Elastic constant C33 across crystals of four elements: a targeted search

This experiment searches 11 crystals of four elements for an elastic constant C33 of 83 GPa, with a tolerance of 9 GPa. The elastic constant C33 of each candidate is obtained separately with PET-OMat-S in UPET 0.3.1. Earlier calculations give the following values of volume per atom for the candidates.

```
candidate           volume per atom (Å³)
Hf2Ti2VN5 (I4mm)                   10.45
Ni2Ru2SiGe (P-6m2)                 12.55
TiCoCuPd (P4mm)                    13.36
V2NiPdSi2 (R3m)                    15.07
TiAlCoPt (P4mm)                    14.13
Al2InAsP2 (P3m1)                   23.48
Li2Mg4NiPt (R-3m)                  16.22
TiWCS (P-6m2)                      12.67
GaIn2As2N (P3m1)                   22.80
Al3FeNi3Ag (P4mm)                  12.48
Mg3Cd3TeS5 (P3m1)                  26.09
```

Earlier work on crystals of four elements shows that a larger volume per atom is mostly found together with a lower elastic constant C33, and this is used to direct the search. The first candidate is TiAlCoPt, and its elastic constant C33 comes out at 180 GPa. Too high. Moving to a larger volume per atom, the search takes Li2Mg4NiPt, whose volume per atom is 16.22 Å³, and obtains 123 GPa. This is too high, so a crystal with a larger volume per atom is taken next: GaIn2As2N, with 22.80 Å³. It gives 135 GPa. The outcome for GaIn2As2N runs counter to the expected tendency. Clearly more than the volume per atom matters here. The search is continued. Since the value lies above the target, Mg3Cd3TeS5 is chosen for its larger volume per atom of 26.09 Å³. Its result is 82 GPa. The result matches the target of 83 GPa, so this crystal is the one looked for, found after four runs.